# Which biaxial strain in the (001) plane gives NiAg2Sn (Pm) the volume per atom we want

Take NiAg2Sn (Pm). Which biaxial strain in the (001) plane gives it a volume per atom of 16.752 Å³, to within 0.030 Å³? We'll find out by running PBEsol in SIESTA 5.4.2. The choices are 0, +1.2, +2.4 and +3.6 %. Those are the only settings we can run.

The first run is at +2.4 %, and it gives 16.981 Å³. The last value was too high. We know stretching a crystal usually gives it more volume. That tells us the side to search. 0 % is next, and it gives 16.558 Å³. Draw a straight line through the last two runs. It hits the target at about +1.1 %. The nearest setting we can use is +1.2 %. There we get 16.764 Å³. This one is within the tolerance. So we are finished. It took three runs.